The aim is to find the biaxial strain in the (001) plane at which the density of Ge4SnTe5 (Cm) reaches 6.03 g/cm³, within 0.01 g/cm³. Calculations with r2SCAN in VASP are used to answer this. Only the settings -1.2, 0, +1.2 and +2.4 % were available for the runs.

A first calculation at 0 % returns 5.98 g/cm³. At this point the result is too low. It is known that stretching a crystal usually lowers its density. This points the search toward -1.2 %, where the value is 6.03 g/cm³. This is within the tolerance of the target, so the search ends here.